It was to be found at which share of Ga replaced by In the maximum zone-centre vibration frequency of Ga4SbAs2P (Pm) comes to 304 cm⁻¹, within 2 cm⁻¹. For this, calculations were run with MACE-MPA-0 in MACE. Only 25, 50, 75 and 100 % are available as settings for these runs.

A value of 281 cm⁻¹ was obtained from the first run, at 100 %.

Since the first run already used an extreme setting and its value came out too low, the search could only continue in one direction. The next run was made at 50 %, which gave 303 cm⁻¹.

The tolerance is met by this value, so the search was concluded.